To find the biaxial strain in the (0001) plane at which Ga2InBi2Sb (P3m1) has a volume per atom of 33.458 Å³ (within 0.050 Å³), calculations were run with vdW-DF-cx using SIESTA. Within this data set, results can only be looked up at -0.75, 0, +0.75 and +1.5 %.

The first setting tried is 0 %, and the result is 33.766 Å³. So far the value is too high. It is known that stretching a crystal usually gives it more volume. This points to −0.75 % as the next setting, and the run there gives 33.435 Å³. Since this falls within the tolerance, the search is complete. An interpolation between the runs puts the setting for exactly 33.458 Å³ at about −0.698 %.